At which biaxial strain in the (001) plane does SrTiO3 (cubic perovskite) reach a minimum direct gap of 2.180 eV, within 0.009 eV? We determine this by PBE calculations with Quantum ESPRESSO 7.5. We took the crystal structures from an earlier relaxation with PBEsol. Keep in mind that calculations are possible at 0, +1, +2 and +3 % and at no other settings.

We begin with 0 %, which yields 2.246 eV. Because the opening run was made at an extreme setting and already gave a value that is too high, the search can only move in one direction. We continue with +1 %, which yields 2.200 eV. Since the last step moved toward the target but fell short, we continue in the same direction to +2 %, which yields 2.157 eV. The target of 2.180 eV is enclosed by the results for +1 % and +2 %, two neighbouring settings, but the tolerance is met by neither. The nearer result belongs to +1 % and is 2.200 eV. If one joins the two results by a straight line, it crosses the target at about +1.5 %.

The following table summarises the runs in the sequence in which they were performed.

```
strain (%),minimum direct gap (eV)
0,2.246
1,2.200
2,2.157
```